### Tuning the mean nearest-neighbour distance of Sc3In2N5 (C2/m) by thickness of a film with (100) faces

Using the unnamed code with r2SCAN, we search for the thickness of a film with (100) faces giving Sc3In2N5 (C2/m) a mean nearest-neighbour distance of 2.11 Å, within 0.01 Å. We can run at 4.6, 9.2, 13.8 and 18.4 Å only.

At 9.2 Å, the first result is 2.15 Å. That is too high, and one run does not show which way to go, so a second run follows at 13.8 Å. It gives 2.18 Å.

The result moved away from the target. Going the other way, 4.6 Å gives 2.11 Å. This lies within the tolerance of the target, so the search ends after three runs.

Below is every run from this study, in chronological order.

\begin{tabular}{lr}
\hline
thickness (Å) & mean nearest-neighbour distance (Å) \\
\hline
9.2 & 2.15 \\
13.8 & 2.18 \\
4.6 & 2.11 \\
\hline
\end{tabular}